# Tuning the mean nearest-neighbour distance of VCoSi (half-Heusler) by changing the biaxial strain in the (001) plane

We searched for the biaxial strain in the (001) plane at which VCoSi (half-Heusler) had a mean nearest-neighbour distance of 2.3684 Å, allowing a deviation of 0.0020 Å. All runs used PET-OMat-S in UPET 0.3.1. We restricted ourselves to 0, +1, +2 and +3 %, because no calculations could be carried out at any other setting.

As a starting point we chose 0 %. The result was 2.3473 Å.

We were too low at this stage. Since stretching a crystal usually moves its atoms apart, we moved to +1 %, on the side that should correct this. That run gave 2.3568 Å.

We drew a straight line through the last two results. It crossed the target at about +2.2 %, so we ran the nearest available setting, +2 %, and got 2.3671 Å.

The value lay within the tolerance, and the search was complete after three runs.